Finding a given formation energy among crystals of space group P3m1

The target is a formation energy of -0.504 eV/atom, within 0.100 eV/atom. The candidates are 13 crystals of space group P3m1. They are calculated one after the other with MACE-MPA-0+D3(BJ) in MACE 0.3.16.

Below are the candidates with their volume per atom, taken from earlier calculations.

<table>
<tr><th>candidate</th><th>volume per atom (Å³)</th></tr>
<tr><td>ZrSi3O8</td><td>20.1</td></tr>
<tr><td>Zn3Hg3SeS5</td><td>23.1</td></tr>
<tr><td>AlGaInSb3</td><td>30.6</td></tr>
<tr><td>TiSnSeS3</td><td>21.6</td></tr>
<tr><td>MgHgO2</td><td>14.6</td></tr>
<tr><td>GdYO3</td><td>13.8</td></tr>
<tr><td>AlGaInAs3</td><td>24.6</td></tr>
<tr><td>SiSn7</td><td>32.2</td></tr>
<tr><td>In2Se2S</td><td>24.9</td></tr>
<tr><td>TiSi3O8</td><td>18.8</td></tr>
<tr><td>HfSi3O8</td><td>19.9</td></tr>
<tr><td>MgZnSeS</td><td>22.6</td></tr>
<tr><td>Mo4SeS7</td><td>18.0</td></tr>
</table>

Earlier work on crystals of space group P3m1 links volume per atom to formation energy. A larger volume per atom mostly comes with a higher formation energy. The choice of candidates follows this.

For the first candidate, AlGaInSb3, the formation energy is -0.066 eV/atom. This is too high. The next candidate should have a smaller volume per atom. In2Se2S, at 24.9 Å³, gives -0.567 eV/atom. The result matches the target within the tolerance. The search ends with this crystal after two runs.